The task is to find, among 12 crystals of space group Cm that contain sulfur, one with a formation energy of −0.40 eV/atom, to within 0.05 eV/atom. Each candidate is calculated separately with MACE-MPA-0+D3(BJ) in MACE 0.3.16. The following table collects the mean nearest-neighbour distance of the candidates from earlier calculations.

```
candidate    mean nearest-neighbour distance (Å)
Ga4Se3S                                   2.4152
W3Se5S                                    2.4866
HfSnSe2S2                                 2.5982
Sn4Se5S3                                  2.6389
Bi5SbTe2S7                                2.7878
Zr3Hf3SN6O2                               2.1645
In4Se3S                                   2.6131
Hf2Sn2Se3S5                               2.5884
ZrSn2Se3S3                                2.6058
W2Mo2SeS7                                 2.4128
ZrHfSN2                                   2.2239
Bi5SbTe4S5                                2.8470
```

Within crystals of space group Cm that contain sulfur, the formation energy has mostly been higher where the mean nearest-neighbour distance is larger, according to earlier results. This rule, limited to crystals of space group Cm that contain sulfur, steers the choice of candidates. The search starts with Zr3Hf3SN6O2, which gives −2.07 eV/atom. The value is too low. A larger mean nearest-neighbour distance should help, so Bi5SbTe2S7 (2.7878 Å) is next. Its result is −0.41 eV/atom. The search ends with this crystal, after two runs.